## Picking out a crystal with the right band gap from crystals that contain boron

Here we search among 11 crystals that contain boron for a band gap of 3.68 eV. A result within 0.20 eV counts as a match. We calculate the candidates one after another with rVV10 in Quantum ESPRESSO.

The table below lists the volume per atom of each candidate, known from earlier calculations.

```
candidate          volume per atom (Å³)
InHgB2C2 (P-3m1)                   13.3
Al2B2AsN3 (Pmm2)                   14.3
Al2B2SbN3 (P-6m2)                  14.7
BN (P6_3/mmc)                       9.1
BP (R-3m)                          12.0
BN (R3m)                            9.1
B3SbN2 (P6_3/mmc)                  14.4
AlB2Sb3 (P3m1)                     20.8
AlB5N6 (P-62m)                      9.8
AlBN2 (Amm2)                       11.2
InBSb2 (P3m1)                      26.9
```

When we choose among the candidates, a pattern from earlier results helps. In crystals that contain boron, those with a larger volume per atom mostly have a smaller band gap. To begin, we calculate BN (R3m) and obtain a band gap of 4.09 eV. The result is above the target. Moving to a larger volume per atom leads to AlBN2, whose volume per atom is 11.2 Å³. The calculation gives 2.87 eV. From a straight line through the two most recent results, we aim for a volume per atom of about 9.8 Å³. The nearest candidate left is AlB5N6, at 9.8 Å³, and the calculation gives 3.76 eV. That is within the tolerance, which means we have found the crystal we wanted.